The pressure at which Mn2CoIr (C2/m) reaches a set lattice parameter c

The target is a lattice parameter c of 4.289 Å for Mn2CoIr (C2/m), with a tolerance of 0.002 Å. The setting varied is the pressure. Each run uses PBEsol in VASP. Calculations are available only at 0, 2.5, 5 and 7.5 GPa.

The starting point is 2.5 GPa. There the value is 4.302 Å.

A result that is too high calls for a change of setting. The change is chosen because pressure usually shortens the lattice parameters. 5 GPa is taken next. It yields 4.290 Å. The result matches the target of 4.289 Å within the tolerance. No further run is needed.